Shear strain between [100] and [010] needed to reach a target band gap for CdZnS2 (Cm)

Using VASP with PBEsol, we look for the shear strain between [100] and [010] at which the band gap of CdZnS2 (Cm) comes to 1.356 eV, to within 0.004 eV. Runs are possible only at 0, +1.8, +3.6 and +5.4 %.

Starting at 0 % yields 1.438 eV. Starting from an extreme setting gave a value that was too high. That leaves settings on one side only, and +3.6 % comes next, with a result of 1.389 eV.

By a linear estimate, the target lies at about +6.0 %. Running at the nearest setting, +5.4 %, yields 1.355 eV. The target of 1.356 eV is met within the tolerance, and the search is complete after three runs.